Selecting among crystals that contain phosphorus by minimum direct gap

Among 14 crystals that contain phosphorus, we want the one whose minimum direct gap lies within 0.05 eV of 1.30 eV. We calculate the minimum direct gap for one candidate at a time with PBE+D3(BJ), using CP2K 2026.2. Structural relaxation was done separately, with PBEsol, ahead of the calculations reported here.

The mean atomic mass is already known for every candidate and is listed below.

| candidate | structure | mean atomic mass (u) |
|---|---|---|
| AlGaAsP | Pmc2_1 | 51 |
| Al2B2PN3 | Pm | 19 |
| Al5InAs3P3 | P1 | 47 |
| Ba3Na3BiP2 | P-6 | 84 |
| AlGaInP3 | P3m1 | 51 |
| Al3AsP2 | Imm2 | 36 |
| CdHgPBr | Pmm2 | 106 |
| AlGaIn2P4 | P3m1 | 56 |
| Ga5As3P2 | R3m | 64 |
| Al4AsP3 | P-43m | 34 |
| GaInP2 | P-4m2 | 62 |
| AlGa2As2P | Pm | 58 |
| Al4SbAsP2 | R3m | 46 |
| In2AsP | P-4m2 | 84 |

Among crystals that contain phosphorus, a higher mean atomic mass has mostly gone with a smaller minimum direct gap in earlier results, and this guides which candidate to try next.

1. Starting with AlGa2As2P, we obtain 1.15 eV.
2. Too low. We move to a crystal with a lower mean atomic mass, namely AlGaAsP (51 u), which gives 1.30 eV.

That result is within the tolerance, so this crystal is the one sought.